Let us ask at what biaxial strain in its plane the mean nearest-neighbour distance of ZrPtTe2Se2 (single layer) equals 2.6319 Å, allowing a tolerance of 0.0010 Å. The answer comes from calculations with r2SCAN, made in GPAW 26.7.0. We are restricted to the settings -1.5, 0, +1.5 and +3 %, since these are the only ones for which calculations can be run.

We begin at 0 % and obtain 2.6169 Å. The value so far is too low. Since stretching a crystal usually moves its atoms apart, the next setting lies on the side that corrects this, and it is +3 %. It gives 2.6318 Å. The target of 2.6319 Å is thus met within the tolerance, and the search ends.